Goal: the biaxial strain in the (100) plane where SiSn (Pmma)'s density comes to 4.66 g/cm³, within 0.01 g/cm³. Calculations are done with PBEsol in GPAW. Runs are possible only at -3.6, -2.4, -1.2 and 0 %.

First run: −3.6 %. Result: 4.79 g/cm³.

The current value is too high. Physics tells us that stretching a crystal usually lowers its density. This points to −1.2 %, which gives 4.66 g/cm³. That is close enough. The search took two runs.